The thickness of a film with (100) faces required for a given ionisation energy of Al2O3 (C2/m)

Calculations with HSE06@PBE in GPAW 26.7.0 are used to find the thickness of a film with (100) faces at which the ionisation energy of Al2O3 (C2/m) comes to 8.298 eV, allowing a deviation of 0.010 eV. Before these calculations, the structures were relaxed with a different method, PBEsol. Calculations can be performed only at the following settings: 5.7, 11.5, 17.2 and 22.9 Å.

The initial run is made at 17.2 Å. It gives 8.194 eV.
The value falls short of the target. One run alone does not indicate the direction of change, so a further run follows at 22.9 Å, giving 8.149 eV.
The last step was in the wrong direction. A run on the opposite side, at 11.5 Å, gives 8.294 eV.
The deviation from the target is within the tolerance, and the search ends here.